Which of 9 crystals that contain magnesium has a minimum direct gap of 1.2 eV, within 0.1 eV? To answer this, the minimum direct gap is calculated with PBE in CP2K for one candidate after another. The structures used here come from an earlier relaxation with r2SCAN. The following table gives the mean atomic mass of every candidate. These values are known beforehand.

```
candidate,mean atomic mass (u)
Mg2GeSnO6 (Cc),34
Mg2TeS (P4/mmm),52
LaMgAlO4 (I4mm),36
MgTiAl2O6 (P4/mmm),22
MgHfCdGeO6 (R3),48
BaMgTe2O7 (Ama2),48
MgCdGePbO6 (R3),51
MgHg3S4 (Pm),94
MgCd4Te4S (Cm),102
```

For crystals that contain magnesium, earlier results indicate that the minimum direct gap is mostly smaller where the mean atomic mass is higher. The choice of candidates follows this trend.

We start with Mg2GeSnO6, which gives 2.4 eV. The result is above the target. We therefore move to a crystal with a higher mean atomic mass, namely Mg2TeS (52 u), which gives 1.2 eV. With this result, the search for a crystal near 1.2 eV is complete.